## ZrSnO3 (P4mm): finding the strain along [110] under uniaxial stress that gives a wanted uniaxial stress

At what strain along [110] under uniaxial stress does the uniaxial stress of ZrSnO3 (P4mm) reach -0.7 GPa, within 0.2 GPa? Calculations with rSCAN in VASP 6.6.1 were used to find out. Bear in mind that we can only look at -1, -0.5, +0.5 and +1 %, since those are the settings for which runs can be done here.

Starting from -1 %, the first result is -1.4 GPa. The value so far is too low. Since more stretching needs more tensile stress, the next setting to try is +0.5 %, which gives 0.8 GPa. A straight line through the last two runs reaches the target at about -0.52 %. The nearest available setting is -0.5 %, which gives -0.7 GPa. The search is finished: the result lies within the tolerance, reached in three runs.

The runs described in this entry are summarised below, in the order in which they were run.

```
strain (%)  uniaxial stress (GPa)
-1                           -1.4
0.5                           0.8
-0.5                         -0.7
```